## Density among crystals that contain sulfur

The question addressed here is which of 9 crystals that contain sulfur has a density of 4.282 g/cm³, within 0.100 g/cm³. The density is calculated for one candidate at a time with SevenNet-l3i5+D3(BJ) in SevenNet.

The following table lists the candidates together with their mean atomic mass, which is already known.

```
candidate,structure,mean atomic mass (u)
SnSeS,P3m1,76.58
ScTaS6,Pm,52.28
AlGaAg2S4,I-4,55.09
AlInS3,Cm,47.60
As2Te2S,R3m,87.42
Bi2Sb2Se3S3,Cm,99.46
AlGaAg2S4,Aem2,55.09
Bi2Te2S,R-3m,141.04
Mg7HgSe2S6,Cm,45.06
```

In crystals that contain sulfur, a higher mean atomic mass has usually been associated with a higher density. This observation, limited to crystals that contain sulfur, guides the order in which candidates are examined.

The search begins with Bi2Te2S, for which the calculation gives 7.715 g/cm³.

As the result is too high, AlGaAg2S4 (I-4) is chosen next, its mean atomic mass of 55.09 u being lower. It produces 4.334 g/cm³.

This crystal is therefore the one sought, and the search concludes.